# The lattice parameter c of GaIn3Se4 (P3m1) as a function of share of Ga replaced by Al

In this example, runs with MACE-MPA-0+D3(BJ) in MACE are made at different settings of share of Ga replaced by Al until the lattice parameter c of GaIn3Se4 (P3m1) lies within 0.003 Å of 16.904 Å. The admissible settings are 0, 33.3, 66.7 and 100 %, and no values between them are computed.

We begin at 0 %, which yields 16.935 Å. An extreme setting was used first, and the value it produced is above the target. Because no setting lies further out, the search proceeds inward to 33.3 %, which gives 16.912 Å. The change was in the right direction but too small. Going on to 66.7 % gives 16.898 Å. Results for the neighbouring settings 33.3 % and 66.7 % enclose the target of 16.904 Å, but no available setting lies within the tolerance. The best result is that of 66.7 %: 16.898 Å. A linear estimate places the target at about 52 %.